To locate the thickness of a film with (11-20) faces giving a mean nearest-neighbour distance of 1.8736 Å (within 0.0006 Å) for TiCuO2 (R-3m), a series of PBEsol calculations was run in Quantum ESPRESSO 7.5. The grid of settings comprised 4.4, 5.8, 7.3 and 8.7 Å only.

The first run, at 5.8 Å, gave 1.8799 Å. A second run was needed to determine the direction, because the value was too high. At 8.7 Å it gave 1.8856 Å. The last step had moved in the wrong direction, so the next run was made on the other side, at 4.4 Å. It gave 1.8738 Å. The result met the target of 1.8736 Å within the tolerance, so no further runs were made.